For TaWC2 (R-3m), we search for the strain along [0001] under uniaxial stress that brings the mean nearest-neighbour distance to 2.210 Å. A result within 0.001 Å counts as a match. The method is PBE, and the program is VASP 6.6.1. Only the following settings are possible for the runs: 0, +1.2, +2.4 and +3.6 %.

We begin with a run at +1.2 %. It gives 2.213 Å. The value so far is too high. We know that stretching a crystal usually moves its atoms apart. So the next run used 0 %. It gave 2.209 Å. This is within the tolerance, and the search is finished. An interpolation between the runs puts the exact value of 2.210 Å at about +0.30 %.